**Finding a target formation energy among crystals that contain zirconium**

Candidates are 12 crystals that contain zirconium. Want formation energy at -2.2334 eV/atom, within 0.1000 eV/atom. r2SCAN in VASP 6.6.1, one at a time.

Each candidate already has a calculated mean nearest-neighbour distance. The values are below.

| candidate | structure | mean nearest-neighbour distance (Å) |
|---|---|---|
| Ba3ZrTi2Se9 | P4mm | 2.707 |
| Ba2ZrTaO6 | P4/mmm | 2.229 |
| ZrHfTiGeO8 | Pm | 1.858 |
| ZrHf5CN5 | Cm | 2.245 |
| ZrRuPb2O6 | Fm-3m | 2.162 |
| Zr8Mo4CN3 | P-3m1 | 2.449 |
| KLaZr2O6 | I-42m | 2.203 |
| Zr2Nb3N5 | R-3m | 2.230 |
| ZrTiGe2O6 | Fm-3m | 2.118 |
| ZrSn3S8 | R-3m | 2.578 |
| Zr3HfNbC3N2 | Imm2 | 2.265 |
| Zr2InAgO6 | I-42m | 2.160 |

For crystals that contain zirconium, a larger mean nearest-neighbour distance mostly goes with a higher formation energy. That is from earlier results. We use it to pick the next candidate.

1. First candidate: Zr8Mo4CN3. Formation energy: -0.6339 eV/atom.
2. Over target, so smaller mean nearest-neighbour distance next. Candidate ZrTiGe2O6, mean nearest-neighbour distance 2.118 Å. Result: -2.1718 eV/atom.

So this crystal meets the target of -2.2334 eV/atom. Search finished after two runs.